To find which of 11 films that contain zinc comes within 0.05 eV of an ionisation energy of 5.87 eV, I ran PBEsol in the unnamed plane-wave code for one candidate at a time.

Previous calculations provide the band gap for all candidates, as follows:

| candidate | crystal structure | film | band gap (eV) |
|---|---|---|---|
| MgZn3O4(11-20) | R3m | 8.1 Å | 1.56 |
| ZnGa2S4(101) | I-42m | 18.6 Å | 1.86 |
| MgZnCd2S4(11-20) | P3m1 | 8.0 Å | 2.23 |
| HgZnTe2(11-20) | R3m | 6.7 Å | 1.09 |
| Zn2SeS(010) | Cm | 7.8 Å | 2.18 |
| Zn3Hg2S5(11-20) | – | 8 Å, S at the surface | 1.50 |
| ZnMoO4(001) | P2/c | 7.3 Å | 2.33 |
| ZnCdSeS(11-20) | R3m | 6.0 Å | 1.83 |
| Zn6As3BrCl2(10-10) | P31m | 18.5 Å | 0.22 |
| Zn2CdTe3(100) | I-4m2 | 4.4 Å | 2.05 |
| Mg2Zn2SeS3(11-20) | P3m1 | 3.9 Å | 3.04 |

The choice of candidates rests on earlier results for films that contain zinc: those with a larger band gap mostly have a higher ionisation energy. Zn2CdTe3(100) comes first. The calculation gives 5.29 eV. Too low. I moved to a larger band gap with ZnMoO4(001) (2.33 eV), which gives 7.64 eV. A linear estimate through the last two results puts the band gap at about 2.12 eV. The nearest remaining crystal, Zn2SeS(010) at 2.18 eV, gives 5.86 eV. This is the crystal I was looking for, so the search ends here.